Which of 13 crystals that contain carbon has a Young's modulus of 219 GPa, within 20 GPa? The Young's modulus is calculated for one candidate at a time with PBEsol in the unnamed plane-wave code.

The table lists the volume per atom of each candidate as obtained in earlier calculations.

\begin{tabular}{lrr}
\hline
candidate & structure & volume per atom (Å³) \\
\hline
Zr2Nb2CN & P4mm & 14.760 \\
WMoC & P3m1 & 12.300 \\
Zr2VC3 & P-3m1 & 11.335 \\
NbC & rock salt & 11.015 \\
CuAg2SeC3S2N3 & Cm & 20.710 \\
Nb4CN2 & I-4m2 & 11.907 \\
Na2PdC2 & P-3m1 & 17.912 \\
V4SiC3 & P6\_3/mmc & 9.899 \\
CrW3C2N2 & Fmm2 & 9.667 \\
Ta2Nb3MoC6 & P3m1 & 10.843 \\
Ti2VC3 & P-3m1 & 9.467 \\
ZrSi7C8 & Pm & 11.007 \\
Zr2SnC & P6\_3/mmc & 17.586 \\
\hline
\end{tabular}

For crystals that contain carbon, earlier results indicate that the Young's modulus mostly falls as the volume per atom rises: a larger volume per atom usually means a lower Young's modulus. This informs the selection.

1. Starting with CrW3C2N2, the result is 616 GPa.
2. The value is too high. Zr2SnC is calculated next, because its volume per atom of 17.586 Å³ is larger. The result is 222 GPa.

This crystal is therefore the one sought, and the search ends.